# Matching a set maximum zone-centre phonon frequency without LO shift within crystals that contain gallium

One candidate at a time, calculations with PET-OMat-S in UPET 0.3.1 determine the maximum zone-centre phonon frequency without LO shift until one of 10 crystals that contain gallium gives 623 cm⁻¹ within 20 cm⁻¹.

Earlier calculations provide the bulk modulus of every candidate. The table shows these values.

| candidate | bulk modulus (GPa) |
|---|---|
| AlGa2P2N (P3m1) | 89.2 |
| Al2GaAs2P (Cm) | 69.3 |
| Ga3As2P (Imm2) | 63.8 |
| Sc2GaIn2N5 (C2/m) | 173.2 |
| Y3Sc4GaN8 (Pm) | 161.6 |
| GaFe2N3 (Imm2) | 180.2 |
| Ga3P2N (P3m1) | 87.5 |
| Ga5BiSb4 (Cm) | 41.0 |
| Lu2Ga8Cu (P4/mmm) | 71.3 |
| CaGaCuP2 (I-4m2) | 62.8 |

Earlier results for crystals that contain gallium show that those with a higher bulk modulus mostly have a higher maximum zone-centre phonon frequency without LO shift. This guides the choice of candidates.

1. A calculation for Al2GaAs2P, the first candidate, gives a maximum zone-centre phonon frequency without LO shift of 407 cm⁻¹.
2. Since the value lies below the target, the search picks Y3Sc4GaN8, whose bulk modulus of 161.6 GPa is higher. It gives 636 cm⁻¹.

The crystal therefore fits the target, which ends the search.